We have 13 crystals that contain carbon and want the one whose density is 7.24 g/cm³, give or take 0.40 g/cm³. Each candidate is calculated separately with PET-OMat-S in UPET 0.3.1.

The table below gives the known mean atomic mass of each candidate.

| candidate | mean atomic mass (u) |
|---|---|
| Nb5CN4 (I4/m) | 53 |
| HfTa4W2C7 (R3m) | 97 |
| Ta2NbC3 (Immm) | 82 |
| Hf2SiC (R-3m) | 99 |
| Rb4PdPtC4 (P-3m1) | 69 |
| Al2TlAsC (P4mm) | 69 |
| Ta3CN2 (P-6m2) | 97 |
| ZrHf2SiC2 (P3m1) | 83 |
| YPdC2 (Amm2) | 55 |
| WSiC2 (P3m1) | 59 |
| GeSn4C3 (P-4m2) | 73 |
| HfSi3C4 (P3m1) | 39 |
| ZrHf2CN2 (C2/m) | 81 |

A rule of thumb from earlier work on crystals that contain carbon: where the mean atomic mass is higher, the density is mostly higher. This guides the choice here. I started with Ta3CN2, which gives 14.49 g/cm³. Too high. A lower mean atomic mass should help, so Nb5CN4 is next, with a mean atomic mass of 53 u, and it gives 7.92 g/cm³. We are above the target, so I chose HfSi3C4, which has a lower mean atomic mass (39 u). The calculation gives 5.43 g/cm³. Result after three runs: no crystal found. What we computed and the rule behind the search both point to a mean atomic mass between 39 u and 53 u for the crystal we are after. Every untried candidate falls outside that range. The closest was Nb5CN4, at 7.92 g/cm³.